For AlGaO3 (R3), the biaxial strain in the (0001) plane giving a band gap of 3.344 eV within 0.020 eV is located by calculations with PBE in Quantum ESPRESSO 7.5. Runs can be performed at 0, +0.75, +1.5 and +2.25 %, and at no other setting.

Starting at +2.25 %, the calculation returns 3.175 eV.

The first run used the extreme setting at one end of the available range, and its value was already too low. Only settings on one side of it could therefore raise the value, and the next run used +1.5 %, which gave 3.353 eV.

This meets the target within the tolerance. In total, two runs were needed.

Between the runs, the interpolated setting for exactly 3.344 eV is about +1.538 %.